For Sr2Cu3O5 (Immm), we look for the biaxial strain in the (100) plane that gives a mean nearest-neighbour distance of 2.043 Å within 0.002 Å. Each run is a calculation with PBEsol in VASP 6.6.1. Each run must use one of the following settings: -3, -2, -1 and 0 %.

The first run, at 0 %, gives 2.071 Å. The value obtained so far is too high. Since stretching a crystal usually moves its atoms apart, the next run uses −2 %, which gives 2.044 Å. This agrees with the target of 2.043 Å within the tolerance, which concludes the search after two runs.